# Determination of the biaxial strain in the (001) plane at which Sr3Ti2RuO9 (P4/mmm) attains a target maximum atomic spin moment

Calculations with PBEsol in the unnamed code were used to find the biaxial strain in the (001) plane that brings the maximum atomic spin moment of Sr3Ti2RuO9 (P4/mmm) to 0.295 μB within 0.004 μB. Within this data set, the setting takes the values 0, +0.75, +1.5 and +2.25 % only.

The initial calculation at +0.75 % yields 0.280 μB. This is below the target. A single run does not show which direction to take, so a second run was made at +1.5 %, giving 0.253 μB. Drawing a straight line through the last two points places the target at about +0.33 %. The run at 0 %, the nearest available setting, gives 0.294 μB. With this result inside the tolerance, the search is complete. It required three runs.